For TiCoGe (P-62m), the biaxial strain in the (0001) plane giving a maximum atomic spin moment of 0.409 μB, within 0.020 μB, was sought. The runs used PBE in Quantum ESPRESSO. Runs were available for -1.5, -0.75, 0, +0.75 and +1.5 %, and only for these.

The search began at 0 %, which gave 0.249 μB.

The first value fell short of the target, and a second run at -1.5 % was needed to find the direction. It gave 0.075 μB.

The straight line through the last two points crossed the target at about +1.38 %. At +1.5 %, the nearest setting, the result was 0.402 μB.

The result lay within the tolerance of the target, so no further runs were made.